Volume per atom of Co3Si (P6_3/mmc) as a function of strain along [0001] under uniaxial stress

Problem: find the strain along [0001] under uniaxial stress at which the volume per atom of Co3Si (P6_3/mmc) reaches 10.597 Å³ within 0.008 Å³. The volume per atom is calculated with GFN1-xTB in tblite. The set of permitted settings is restricted to 0, +1, +2 and +3 %.

A first calculation at 0 % returns 10.494 Å³. Present result: too low. Relevant relation: stretching a crystal usually gives it more volume. Next setting: +2 %. Result at +2 %: 10.598 Å³.

The deviation from 10.597 Å³ is within the tolerance. The search is complete after two runs. An interpolation between the runs puts the setting that gives exactly 10.597 Å³ near +1.98 %.